## Picking one of the films with (100) faces that contain carbon by its ionisation energy

We search 11 films with (100) faces that contain carbon for one with an ionisation energy of 3.973 eV, give or take 0.200 eV, running PBE in VASP 6.6.1 for one candidate at a time. Below, the table gives each candidate with its mean nearest-neighbour distance from earlier calculations.

```
candidate        crystal structure                    film  mean nearest-neighbour distance (Å)
Cs2C2SN2O(100)                   –   8 Å, O at the surface                               1.7609
Si3Pb2C5(100)                   C2                  11.2 Å                               1.9200
Li2CN2(100)                 I4/mmm                   7.4 Å                               1.5486
NaLiC2(100)                   Imm2                   6.1 Å                               1.8138
Si2SnC3(100)                  Imm2                   8.1 Å                               1.8927
CO2(100)                  P4_12_12                   6.1 Å                               1.2944
Cs2TeC2SN2(100)                  –  8 Å, Te at the surface                               1.8581
Na4ZrCO6(100)                   C2                  14.0 Å                               1.8256
Cs2SeC2SN2(100)                  –  8 Å, Se at the surface                               1.8276
SnCO4(100)                     I-4                   9.7 Å                               1.5048
CsCSN(100)                       –   8 Å, S at the surface                               1.8057
```

Within films with (100) faces that contain carbon, earlier results show that a larger mean nearest-neighbour distance mostly means a lower ionisation energy. The search relies on this rule for these crystals only.

CsCSN(100) goes first, with an ionisation energy of 5.434 eV.

That is too high, so we move to a crystal with a larger mean nearest-neighbour distance: Si2SnC3(100), at 1.8927 Å. It gives 4.966 eV.

Since the value is too high, we try Si3Pb2C5(100), which has a larger mean nearest-neighbour distance (1.9200 Å). Result: 3.994 eV.

That settles it. This crystal is the one sought, found after three runs.